### Finding the biaxial strain in the (001) plane that gives Si3SnO8 (Cmmm) a chosen minimum direct gap

Sought: the biaxial strain in the (001) plane at which Si3SnO8 (Cmmm) has a minimum direct gap of 2.929 eV, within 0.020 eV. Calculations with LDA in SIESTA. Before these calculations, all structures were relaxed with PBE. Calculations can be run at -1, 0, +1 and +2 % and at no other settings.

Starting at 0 %, the result is 2.864 eV. The result is too low, but a single run does not give the direction. At +1 %: 2.757 eV. A straight line through the last two results points to about -0.6 %. The nearest setting, -1 %, gives 2.981 eV. The target 2.929 eV lies between the results for -1 % and 0 %, yet both miss the tolerance. The nearest is -1 %, at 2.981 eV. Interpolating linearly gives roughly -0.6 %.